Exercise: which of 9 crystals of space group Immm that contain nitrogen has a Young's modulus of 366.68 GPa, within 5.00 GPa? The Young's modulus is calculated with PBE in VASP 6.6.1, one candidate at a time.

Below, formation energy for each candidate, taken from earlier calculations.

```
candidate  formation energy (eV/atom)
Y2Sc3N5                       -1.7793
Sc2BiN3                       -0.8831
ZrTi2N3                       -1.6945
Ga2InN3                        0.1669
Lu2InN3                       -1.1537
Sc2GaN3                       -1.2226
Zr2HfN3                       -1.7662
YIn2N3                        -0.3764
Lu2Sc3N5                      -1.8812
```

Guide: in earlier results for crystals of space group Immm that contain nitrogen, the Young's modulus is mostly lower where the formation energy is higher.

Candidate 1 is Lu2InN3, which gives 271.25 GPa.

Since the value is too low, Lu2Sc3N5 follows, its formation energy being lower at -1.8812 eV/atom. It yields 364.38 GPa.

This is the one looked for. It agrees with 366.68 GPa within the tolerance.